Which of 8 films with (100) faces has an ionisation energy of 6.02 eV, within 0.08 eV? The ionisation energy is calculated with PBEsol in GPAW 26.7.0, one candidate at a time. Values of mean nearest-neighbour distance for all candidates are available from previous calculations:

| candidate | crystal structure | film | mean nearest-neighbour distance (Å) |
|---|---|---|---|
| NaGeNO(100) | Pca2_1 | 11.2 Å | 1.8944 |
| Pb6TeSe2S3(100) | C2/m | 19.2 Å | 2.8722 |
| CsAuBr3(100) | I4/mmm | 11.5 Å | 2.7265 |
| Ta2ZnO6(100) | P4_2/mnm | 9.5 Å | 1.9052 |
| In3SbP2(100) | Imm2 | 8.6 Å | 2.5709 |
| AlIn2As3(100) | I-4m2 | 8.4 Å | 2.5372 |
| ZrSiGe2O8(100) | Cmmm | 9.3 Å | 1.8387 |
| SiO2(100) | Pna2_1 | 10.2 Å | 1.5916 |

In earlier results for films with (100) faces, the ionisation energy is mostly lower when the mean nearest-neighbour distance is larger. This relation is used to select the next candidate. The search starts with NaGeNO(100), which gives 5.58 eV. Too low. Moving to a smaller mean nearest-neighbour distance, the next candidate is SiO2(100) (1.5916 Å), with a result of 6.93 eV. A straight line through the last two results puts the target at a mean nearest-neighbour distance of about 1.7957 Å. Of the remaining candidates, ZrSiGe2O8(100) comes nearest (1.8387 Å) and gives 6.93 eV. The search ends without a match. From the results so far and the rule that guided the search, the wanted crystal should have a mean nearest-neighbour distance between 1.8387 Å and 1.8944 Å, but none of the untried candidates lies in that interval. The closest result was that of NaGeNO(100), at 5.58 eV.